The task is to find a crystal among 12 crystals of two elements whose maximum zone-centre phonon frequency without LO shift is 898.72 cm⁻¹. A deviation of 30.00 cm⁻¹ is allowed. We calculate one candidate after another with rSCAN in GPAW.

The table below lists the mean nearest-neighbour distance of each candidate from earlier calculations.

| candidate | mean nearest-neighbour distance (Å) |
|---|---|
| GaAs (wurtzite) | 2.46 |
| ZnCu (CsCl type) | 2.53 |
| GaAs (rock salt) | 2.66 |
| Si3C5 (P-43m) | 1.74 |
| GaAs (zinc blende) | 2.46 |
| TaC (rock salt) | 2.23 |
| InAs (wurtzite) | 2.64 |
| SrH2 (fluorite) | 2.53 |
| SiC (zinc blende) | 1.89 |
| TiC (rock salt) | 2.16 |
| PbS (rock salt) | 2.98 |
| AlAs (rock salt) | 2.63 |

Earlier results for crystals of two elements show a trend. Those with a larger mean nearest-neighbour distance mostly have a lower maximum zone-centre phonon frequency without LO shift. We use this to choose the next candidate. The first calculation is for AlAs. It gives 173.08 cm⁻¹. This is too low. So we pick a crystal with a smaller mean nearest-neighbour distance: SiC, with 1.89 Å. It gives 799.63 cm⁻¹. Draw a straight line through the last two points. It meets the target at a mean nearest-neighbour distance of about 1.77 Å. We take Si3C5, with 1.74 Å, which gives 916.87 cm⁻¹. The tolerance is met. We have found the crystal we were looking for.